The minimum direct gap of SiGeN2O (Cm) depends on the biaxial strain in the (001) plane. The aim is a value of 5.87 eV, within 0.01 eV. The runs use GLLB-SC in GPAW. Before these calculations, all structures were relaxed with PBEsol. Calculations are available only at -1.5, -1, -0.5 and 0 %.

The first run is at -0.5 %. It gives 5.95 eV. This is above the target. A second point is needed to see the trend. At -1.5 % the value is 6.15 eV. The straight line through the last two points gives -0.10 %. The nearest possible setting is 0 %. There the value is 5.87 eV. The target of 5.87 eV is reached within the tolerance. The search ends after three runs.